At what strain along [0001] under uniaxial stress does YbMg2BiSb (P3m1) have a minimum direct gap of 1.465 eV, to within 0.007 eV? I find out with calculations in VASP, using HSE06. The structures used here had been relaxed beforehand with PBE, not with the method of the calculations themselves. For this question I am restricted to runs at -2.25, -1.5, -0.75 and 0 %.

The run at 0 % comes first and gives 1.480 eV. The first run used a setting at one end of the available range, and its result was too high. Only the settings on one side of it are left, so I run −0.75 % next. It gives 1.444 eV. No available setting meets the target. The neighbouring settings −0.75 % and 0 % give results on either side of 1.465 eV, and neither is close enough. I report 0 % as the closest, with 1.480 eV, and estimate by linear interpolation that the target would be reached at about −0.31 %.